Matching a desired refractive index across crystals that contain oxygen

To find a crystal among 14 crystals that contain oxygen with a refractive index of 1.64 (within 0.05), candidates were calculated one after another at the PBE+D3(BJ) level using Quantum ESPRESSO.

From earlier calculations, the minimum direct gap is available for all candidates. These values are listed below.

| candidate | structure | minimum direct gap (eV) |
|---|---|---|
| AlIO | Pmmn | 2.2 |
| RbHO | P2_1/m | 3.3 |
| AlOF | Pmmn | 5.5 |
| CaH2O2 | P-3m1 | 4.3 |
| BiClO | P4/nmm | 3.0 |
| ZnPb3O4 | P4mm | 1.8 |
| InBrO | Pmmn | 2.2 |
| NaHO | P2_1/m | 3.4 |
| AlHO2 | Cmc2_1 | 5.5 |
| MgO | P6_3/mmc | 3.4 |
| BaO2 | I4/mmm | 2.3 |
| BiIO | P4/nmm | 1.8 |
| BiBrO | P4/nmm | 2.4 |
| SnO | Pmn2_1 | 1.9 |

Since earlier results for crystals that contain oxygen show that a larger minimum direct gap mostly goes with a lower refractive index, the candidates are chosen with this in mind.

1. The first candidate is AlOF, with a calculated refractive index of 1.57.
2. Since the result falls short of the target, we moved to a smaller minimum direct gap and calculated CaH2O2 (4.3 eV), obtaining 1.65.

Since this lies within the tolerance, this crystal is the one that was looked for, and two runs were needed in all.